A step-by-step screen of crystals of space group I-4 for a wanted formation energy

In this example we have 12 crystals of space group I-4 and want to find one whose formation energy is −0.9374 eV/atom, within 0.1000 eV/atom. The formation energy is calculated for one candidate at a time, using PBEsol in the unnamed code. Earlier calculations have already provided the volume per atom for every candidate, as shown in the table below.

```
candidate    volume per atom (Å³)
KH2N                        19.34
YV2AlO8                     10.40
MgCdSn2P4                   24.93
SrCdSn2P4                   27.59
ZrHf5N8                     15.25
Li2BeSnS4                   19.36
GaAuSiSe4                   24.16
Hf2NbVO8                    10.59
CaCdSn2P4                   26.77
CdGe2SnP4                   22.52
Sc2TaBiO8                   11.21
CdCuAgSnSe4                 25.53
```

We can let earlier results guide the search. Among crystals of space group I-4, those with a larger volume per atom have mostly also shown a higher formation energy.

Our first choice is GaAuSiSe4. Its formation energy turns out to be −0.3528 eV/atom.

Since the result is too high, the next candidate should have a smaller volume per atom. Li2BeSnS4, at 19.36 Å³, gives −0.9790 eV/atom.

So this is the crystal we were looking for, with a result close enough to −0.9374 eV/atom. The search took two runs.